### Matching a target shear modulus within a set of crystals that contain titanium

Using UPET 0.3.1 with PET-OMat-S, we go through 15 crystals that contain titanium, one at a time, to find a shear modulus of 120.78 GPa within 4.00 GPa. Here is the formation energy of each candidate, as found in earlier calculations.

```
candidate    structure  formation energy (eV/atom)
ZrTiCr2N4       P4/mmm                       -1.06
Ti2SiC            R-3m                       -0.74
Hf2TiV2N5         Immm                       -1.46
TiCo6Si2Ge4      P-6m2                       -0.38
Ti2Al9W         P4/mmm                       -0.23
Zr2HfTi5N4        Amm2                       -1.31
SmTi2AlN        P4/mmm                       -0.76
TiWSiC            Pmm2                       -0.18
ZrTi7N8           C2/m                       -1.76
TiAlAgRu         I-4m2                       -0.28
ZrTiNbN3          P3m1                       -1.49
Ti2W5             Fmmm                       -0.03
TiNbAl12W2      I4/mmm                       -0.28
TiVSiGe             Cm                       -0.34
Ti3CrN4          P-6m2                       -1.24
```

Earlier results give us a hint for crystals that contain titanium. Those whose formation energy is higher mostly have a shear modulus that is lower, so we pick candidates with that in mind. The first candidate is TiWSiC, with a shear modulus of 74.38 GPa. The value falls short, so we look for a lower formation energy. SmTi2AlN has -0.76 eV/atom and gives 59.72 GPa. Against expectation, SmTi2AlN ends up further from the target. The formation energy is only part of the picture, and the search continues. Since the result is below the target, we pick a crystal with a lower formation energy, namely ZrTi7N8 (-1.76 eV/atom). It gives 146.43 GPa. Drawing a straight line through the two latest results suggests a formation energy of about -1.46 eV/atom. The closest remaining candidate is Hf2TiV2N5 (-1.46 eV/atom), which gives 134.66 GPa. A linear estimate from the last two results points to a formation energy near -1.11 eV/atom. Among those left, ZrTiCr2N4 is closest with -1.06 eV/atom, and its result is 120.27 GPa. This crystal is the one we were looking for, and the search stops here.